Which thickness of a film with (11-20) faces gives InAs (wurtzite) a minimum direct gap of 1.72 eV, within 0.05 eV? We find out by calculation with PBEsol in VASP. Only the settings 4.3, 6.4, 8.6 and 10.7 Å are open to us.

The starting point is 8.6 Å. There the value is 1.08 eV. Too low so far. We cannot yet tell which way to move. The second run, at 10.7 Å, yields 0.83 eV. We moved in the wrong direction. The next setting, 6.4 Å, lies on the other side. The result is 1.20 eV. The value moved toward the target but did not reach it. We continue to 4.3 Å, which gives 1.73 eV. This meets the target within the tolerance. The search took four runs.